## Screening crystals of three elements by maximum zone-centre phonon frequency without LO shift

The question is which of 12 crystals of three elements has a maximum zone-centre phonon frequency without LO shift of 567 cm⁻¹, within 30 cm⁻¹. We calculate the maximum zone-centre phonon frequency without LO shift one candidate at a time, with r2SCAN in the unnamed code.

From earlier calculations we already know the volume per atom of every candidate. They are collected here.

| candidate | structure | volume per atom (Å³) |
|---|---|---|
| MgCdO2 | I-42d | 13.84 |
| Ga3As2P | Imm2 | 21.87 |
| AlSbAs2 | P-4m2 | 27.73 |
| ZrCo3B2 | P6/mmm | 10.14 |
| Zr3SnO8 | Immm | 12.70 |
| In6AsN5 | P31m | 17.25 |
| Ag2SnTe3 | Cmc2_1 | 33.67 |
| HfSnO4 | Cm | 14.30 |
| BaSnS2 | P2_1/c | 29.66 |
| ZnHgSe2 | Cm | 25.95 |
| Lu2Si2O7 | P2_1/m | 12.29 |
| CdTiO3 | R-3 | 11.82 |

We are guided by earlier results for crystals of three elements, in which those with a larger volume per atom mostly show a lower maximum zone-centre phonon frequency without LO shift. First we calculate Ag2SnTe3 and obtain 193 cm⁻¹. The result falls short of the target. Next comes Ga3As2P, with a smaller volume per atom of 21.87 Å³, and it gives 359 cm⁻¹. We are below the target, so we move to a smaller volume per atom and take In6AsN5 (17.25 Å³). The result is 566 cm⁻¹. This crystal satisfies the requirement, and we can stop after three runs.